Calculations with LDA, performed in SIESTA 5.4.2, are used to find the pressure at which BN (P6_3/mmc) has a density of 2.505 g/cm³, allowing a deviation of 0.006 g/cm³. Calculations are available only at the settings 0, 1, 2 and 3 GPa.

At 0 GPa, the first calculation yields 2.412 g/cm³.

It is established that pressure raises the density. Since the value so far is too low, the search moved to 2 GPa, where the calculation gave 2.502 g/cm³.

Since this value is within the tolerance of the target value, no further runs are needed.